Screening crystals that contain lanthanum for a crystal with a given formation energy

The task is to find, among 10 crystals that contain lanthanum, one whose formation energy is -0.8322 eV/atom, within 0.0800 eV/atom. Candidates are calculated one after another with HSE06 in the unnamed plane-wave code. For each candidate, the volume per atom from earlier calculations is listed here.

| candidate | structure | volume per atom (Å³) |
|---|---|---|
| La2MnCdO6 | R-3 | 12.9 |
| La2MnZnO6 | R-3 | 11.8 |
| La2InFeO6 | R-3 | 13.1 |
| La3InO | Pm-3m | 26.2 |
| LaHfN2 | R-3m | 14.2 |
| LaAlGe | P-6m2 | 23.4 |
| LaNbS4 | C2/c | 23.4 |
| La2NiO4 | I4/mmm | 13.4 |
| LaAlGa | P-6m2 | 24.6 |
| La2MgHfO6 | R-3 | 13.0 |

Earlier results for crystals that contain lanthanum show that those with a larger volume per atom mostly have a higher formation energy. We use this to guide the choice.

1. The first candidate is La2MnCdO6, with a formation energy of -2.5309 eV/atom.
2. Because the result is too low, LaAlGe is calculated next. Its volume per atom of 23.4 Å³ is larger, and it yields -0.8193 eV/atom.

The value is within the tolerance, so the search ends with this crystal after two runs.